# A worked search: the formation energy of crystals of four elements

In this example we had 13 crystals of four elements and wanted to find one with a formation energy of -1.118 eV/atom, within 0.040 eV/atom. We calculated the formation energy with PET-OMat-S+D3(BJ) in UPET 0.3.1, one candidate at a time.

The table below lists the mean atomic mass of each candidate, which was already known before the search.

```
candidate,structure,mean atomic mass (u)
MgCdSeS,R3m,62
Mg5PbSe4S2,Cm,59
Mg2SiSnN4,Ama2,31
Al2Ga2InP5,R3m,46
YAlInN3,P2_1,45
CdHg3SeS3,Amm2,111
AlGa3In2N6,P31m,46
InBi2SbS6,Cm,85
SiGeSnN4,Cm,39
Al2Ga4Sb3As3,P3m1,77
WMoSe2S2,Pm,84
Hg4TeSe2S,P-42m,140
CdCu2SiTe4,Ama2,97
```

From earlier results we knew that, for crystals of four elements, the formation energy mostly rose with the mean atomic mass. So when we needed a higher formation energy, we looked at candidates with a higher mean atomic mass. The first candidate was Hg4TeSe2S, and its formation energy came out as -0.135 eV/atom. The last value was too high, so we looked for a lower mean atomic mass. With 59 u, Mg5PbSe4S2 fit, and it gave -1.129 eV/atom. This crystal met the target of -1.118 eV/atom within the tolerance, so we stopped.